This section describes a search among 15 crystals that contain calcium for one whose band gap equals 3.25 eV, within 0.10 eV. Each candidate is calculated individually with PBEsol in CP2K. All calculations were performed on structures that had been relaxed beforehand with r2SCAN. The table below gives the known mean atomic mass of every candidate.

<table>
<tr><th>candidate</th><th>mean atomic mass (u)</th></tr>
<tr><td>Ca2IrSnO6 (P4/mmm)</td><td>49</td></tr>
<tr><td>CaCdSi2O6 (C2/c)</td><td>30</td></tr>
<tr><td>Ca3Au8 (Im-3m)</td><td>154</td></tr>
<tr><td>CaZrO3 (cubic perovskite)</td><td>36</td></tr>
<tr><td>Ca2AuN (Cmcm)</td><td>73</td></tr>
<tr><td>Ca2SnPbO6 (P4/mmm)</td><td>50</td></tr>
<tr><td>Ca4As2O (I4/mmm)</td><td>47</td></tr>
<tr><td>CaZnC2O6 (R-3)</td><td>23</td></tr>
<tr><td>SrCaNb2O6 (I-42m)</td><td>41</td></tr>
<tr><td>Sr2Ca2As2O (Cmm2)</td><td>60</td></tr>
<tr><td>CaHfO3 (cubic perovskite)</td><td>53</td></tr>
<tr><td>CaSe4S (Cmcm)</td><td>65</td></tr>
<tr><td>Ca2NbSnO6 (I4/m)</td><td>39</td></tr>
<tr><td>CaTiO3 (cubic perovskite)</td><td>27</td></tr>
<tr><td>CaSn2PbO6 (Pmm2)</td><td>58</td></tr>
</table>

The selection of candidates is guided by earlier results for crystals that contain calcium, in which a higher mean atomic mass mostly goes with a smaller band gap.

Sr2Ca2As2O is taken as the first candidate. The calculated band gap is 1.10 eV.

Since the result falls short of the target, the next candidate should have a lower mean atomic mass. CaZnC2O6, at 23 u, is selected and yields 3.97 eV.

A linear estimate from the two most recent results puts the target near a mean atomic mass of 32 u. The nearest remaining candidate is CaCdSi2O6 (30 u), which yields 3.45 eV.

The target has been exceeded, which calls for a higher mean atomic mass. The next candidate is CaZrO3, with 36 u, and the result is 3.24 eV.

This crystal meets the criterion, and no further candidates need to be examined.